### Screening crystals of three elements for a target value of band gap

The question here is which of 12 crystals of three elements has a band gap of 2.56 eV, within 0.10 eV. The band gap is calculated with WC in SIESTA 5.4.2, for one candidate at a time. The formation energy of each candidate is already known from earlier calculations and is listed in the following table.

```
candidate,formation energy (eV/atom)
Mg3ZnF8 (C2/m),-3.33
AlInSe3 (R-3),-0.70
Al4CuPt (I422),-0.43
MgZn2O3 (I-4m2),-1.93
Na2CuCl3 (P-3m1),-1.40
RbSnI3 (cubic perovskite),-1.14
SrZrO3 (R-3c),-3.48
InTl2Br3 (Cmmm),-0.95
BiAsO4 (I4_1/a),-1.22
CdCuS2 (C2/m),-0.31
Ti3AlSi (Pm-3m),0.12
Na4MgAg (I422),0.04
```

Earlier results for crystals of three elements show that those with a higher formation energy mostly have a smaller band gap. This guides the choice among the candidates. A first calculation, for Mg3ZnF8, gives 5.85 eV. This is too high, so a crystal with a higher formation energy comes next: BiAsO4, whose formation energy is -1.22 eV/atom. It gives 2.52 eV. That agrees with 2.56 eV within the tolerance, so this crystal is the one we were looking for.